**On the strain along [11-20] under uniaxial stress required for a chosen minimum direct gap in BeO (wurtzite)**

This study identifies, by calculation, the strain along [11-20] under uniaxial stress required for the minimum direct gap of BeO (wurtzite) to equal 8.399 eV within 0.010 eV. All runs use r2SCAN as implemented in Quantum ESPRESSO 7.5. The calculations employ structures relaxed in advance with PBEsol. No settings other than 0, +1, +2 and +3 % were included in the calculations.

The search begins at +1 %, where the value is 8.317 eV. As the result lies below the target and the direction of change is not yet known, a second calculation is carried out at +3 %. It gives 8.150 eV. A linear estimate from the two latest runs gives approximately 0.0 %. Running at the nearest available setting, 0 %, yields 8.400 eV. As this matches 8.399 eV within the tolerance, the procedure is complete after three runs.